Which of 10 crystals of three elements has a maximum zone-centre phonon frequency without LO shift of 289 cm⁻¹, within 20 cm⁻¹? The maximum zone-centre phonon frequency without LO shift is calculated for one candidate at a time with PBEsol+U in VASP.

From earlier calculations, the mean nearest-neighbour distance of every candidate is already known, as listed below.

```json
[
  {"candidate": "CuAgSe (Cmcm)", "mean nearest-neighbour distance (Å)": 2.419},
  {"candidate": "TiSiO4 (I-4m2)", "mean nearest-neighbour distance (Å)": 1.805},
  {"candidate": "ZnPbTe2 (P-4m2)", "mean nearest-neighbour distance (Å)": 2.763},
  {"candidate": "FeSbI (Pmn2_1)", "mean nearest-neighbour distance (Å)": 2.537},
  {"candidate": "MoPbO3 (cubic perovskite)", "mean nearest-neighbour distance (Å)": 2.153},
  {"candidate": "NbFeSb (half-Heusler)", "mean nearest-neighbour distance (Å)": 2.541},
  {"candidate": "FeAsI (Pmn2_1)", "mean nearest-neighbour distance (Å)": 2.427},
  {"candidate": "CaMoN2 (P6_3/mmc)", "mean nearest-neighbour distance (Å)": 2.187},
  {"candidate": "SrMoO3 (cubic perovskite)", "mean nearest-neighbour distance (Å)": 2.147},
  {"candidate": "FePI (Pmn2_1)", "mean nearest-neighbour distance (Å)": 2.358}
]
```

In earlier results for crystals of three elements, those with a larger mean nearest-neighbour distance were mostly the ones with a lower maximum zone-centre phonon frequency without LO shift. This is used to pick the next candidate.

1. For FePI, the first candidate, the result is 374 cm⁻¹.
2. With the value above the target, FeAsI is tried next for its larger mean nearest-neighbour distance of 2.427 Å. The result is 293 cm⁻¹.

This is the crystal that was looked for, and the search ends here.